Among 12 crystals of space group P4/mmm, we calculate the shear modulus of one candidate at a time with PET-OMat-S in UPET 0.3.1, looking for one within 4.00 GPa of 88.29 GPa.

The table below collects the mean nearest-neighbour distance of each candidate, taken from earlier calculations.

```
candidate	mean nearest-neighbour distance (Å)
TiTaCu2	2.6431
Mn2Co5Pt	2.4710
Zn2NiHg	2.6025
Fe5Co3Pd2	2.5198
MnNi6Pt5	2.6056
Ni2CN	2.0256
HfVN2	2.1839
La6AlSn	3.5264
MnNi9Pt2	2.5371
Sn3PbSe3S	3.0228
GaCu6Pt	2.5961
TiNb2N3	2.1681
```

For crystals of space group P4/mmm, earlier results show that mean nearest-neighbour distance and shear modulus tend to move in opposite directions: a larger mean nearest-neighbour distance mostly means a lower shear modulus. We use this to pick the next candidate.

We start with TiTaCu2, which comes out at 39.90 GPa. That falls short of the target, which points to a smaller mean nearest-neighbour distance. The choice is TiNb2N3, with a mean nearest-neighbour distance of 2.1681 Å, and it comes out at 102.11 GPa. On a straight line through the last two results, the target falls at a mean nearest-neighbour distance of about 2.2736 Å. So we try HfVN2, the closest one left at 2.1839 Å, and get 133.09 GPa. HfVN2 breaks the rule of thumb. Its result lies further from the target, which shows that the mean nearest-neighbour distance alone does not decide the outcome. Since the result is too high, the next candidate should have a larger mean nearest-neighbour distance. We choose MnNi6Pt5, with 2.6056 Å, and obtain 79.72 GPa. A straight line through the last two results puts the target at a mean nearest-neighbour distance of about 2.5379 Å. Of the crystals left, MnNi9Pt2 comes closest, at 2.5371 Å, and it gives 86.53 GPa. With this result, the search is over: this is the crystal we wanted, found after five runs.